Here, 15 crystals of three elements are candidates for a minimum direct gap of 5.02 eV, with a tolerance of 0.20 eV. Their minimum direct gaps are calculated singly with PBEsol, run in Quantum ESPRESSO, until one fits. The atomic positions and cell shapes come from a prior relaxation at the PBE level.

The candidates are listed below together with their mean atomic mass, which is known beforehand.

```
candidate                 mean atomic mass (u)
AlInO3 (R3c)                                38
CaMgF4 (Cmc2_1)                             23
YNbO4 (C2/c)                                41
CuAgCl2 (P3m1)                              61
YAlO3 (cubic perovskite)                    33
Na3CuI4 (P-43m)                             80
Cs4P3Br3 (Cm)                               86
ZrTiO4 (P-4m2)                              34
LaOF (half-Heusler)                         58
Sc2InN3 (P-3m1)                             41
AlInS3 (P6_3/mmc)                           48
Si2N2O (Cmc2_1)                             20
GaIn3O6 (R3)                                51
CsReS4 (I4_1/amd)                           75
LiNbO3 (R3c)                                30
```

In crystals of three elements, as earlier calculations show, a higher mean atomic mass mostly coincides with a smaller minimum direct gap. The search takes this tendency as its guide.

1. For YAlO3, the first crystal examined, the result is 3.39 eV.
2. With the value below the target, Si2N2O is chosen for its lower mean atomic mass of 20 u. Its result is 4.84 eV.

This crystal is therefore the one sought, and the search ends here.